**Al2O3 (R-3c): finding the strain along [0001] under uniaxial stress that gives the wanted maximum zone-centre phonon frequency without LO shift**

For Al2O3 (R-3c), which strain along [0001] under uniaxial stress gives a maximum zone-centre phonon frequency without LO shift of 703 cm⁻¹? A result within 1 cm⁻¹ counts. We find out with PET-OMAD-S in UPET. Only a fixed set of settings can be run: 0, +0.8, +1.6 and +2.4 %.

The first try is at 0 %, and it gives 726 cm⁻¹. The first run sat at one end of the settings, and the value was too high. There is nowhere to go but the other way. So the next run uses +0.8 %, which gives 719 cm⁻¹.

Draw a straight line through the last two results. It hits the target near +2.63 %. We run at +2.4 %, the closest setting we have, and get 703 cm⁻¹. The search ends here, after three runs, since this result meets the target within the tolerance.